We look for a Young's modulus of 221.1 GPa, to within 4.0 GPa, among 12 crystals of space group Cmm2 that contain oxygen, calculating the candidates one by one with PET-OMat-S in UPET.

For each candidate, the mean nearest-neighbour distance is available from previous calculations and is listed below.

| candidate | mean nearest-neighbour distance (Å) |
|---|---|
| Hf2SiGeO8 | 1.8878 |
| Hf2NbAlO8 | 1.9850 |
| HfTaNbVO8 | 2.0142 |
| Ti2NbVO8 | 1.9276 |
| TiIr2WO8 | 1.9511 |
| SiGe2SnO8 | 1.8678 |
| HfTi2NbO8 | 2.0002 |
| NbIrRu2O8 | 1.9872 |
| Hf2NbFeO8 | 2.0269 |
| ZrHfTaNbO8 | 2.0492 |
| TaNb2VO8 | 2.0204 |
| Hf2NbVO8 | 2.0321 |

To choose the next candidate, we rely on a trend seen in earlier results for crystals of space group Cmm2 that contain oxygen: a larger mean nearest-neighbour distance mostly comes with a lower Young's modulus.

1. For the first candidate, SiGe2SnO8, the calculation gives 297.0 GPa.
2. The result is above the target, so we pick a crystal with a larger mean nearest-neighbour distance. Hf2NbAlO8, at 1.9850 Å, gives 262.0 GPa.
3. To bring the result down, we choose ZrHfTaNbO8, whose mean nearest-neighbour distance is larger at 2.0492 Å. The calculation gives 206.5 GPa.
4. From the last two results, a straight line reaches the target at a mean nearest-neighbour distance of about 2.0323 Å. We take Hf2NbVO8 (2.0321 Å), the nearest remaining candidate, and get 219.0 GPa.

So this is the crystal in question, and no further candidates need to be checked.